What biaxial strain in the (001) plane brings Co3NiSi8 (C2/m) to the wanted strain normal to the plane

Problem: find the biaxial strain in the (001) plane for which the strain normal to the plane of Co3NiSi8 (C2/m) is 1.1 %, within 0.1 %. Method: calculations with PBE, carried out in CP2K. Keep in mind that the crystal can be computed at -1, -0.5, +0.5 and +1 % only.

Starting at +0.5 %, we obtain -0.5 %. The value so far is too low. Since a crystal that is stretched in a plane usually gets thinner across it, the next setting to try is -1 %, which gives 1.0 %. Since this value lies within the tolerance, no further run is needed.